For Hf3P2S3 (P-62m), the share of S replaced by Se is sought that yields a lattice parameter a of 7.22 Å, with a tolerance of 0.01 Å. Answers are obtained from PBE calculations carried out with GPAW 26.7.0. The available runs are restricted to settings of 0, 33.3, 66.7 and 100 %.

An initial calculation at 66.7 % yields 7.31 Å. This value is too high, and since a single run does not indicate the direction of change, a second run is made at 100 %. It gives 7.39 Å. A straight line through the last two runs reaches the target at approximately 29 %. The nearest available setting, 33.3 %, gives 7.22 Å. The result agrees with the target of 7.22 Å within the tolerance, which concludes the search.